## The in-plane stress of Ga2SbAs (P-4m2) as a function of biaxial strain in the (100) plane

At which biaxial strain in the (100) plane does Ga2SbAs (P-4m2) have an in-plane stress of -4.227 GPa, within 0.400 GPa? Calculations with LDA in GPAW 26.7.0 provide the answer. It is worth keeping in mind that the runs are limited to a fixed set of settings, namely -3, -1.5, +1.5 and +3 %.

We start at +1.5 % and obtain 1.879 GPa. As more stretching needs more tensile stress, and the present value is too high, the search moves towards -3 %. With this setting we obtain -4.255 GPa. With this value inside the tolerance, the search is complete after two runs. Interpolating between the calculated points gives about -2.98 % as the setting for exactly -4.227 GPa.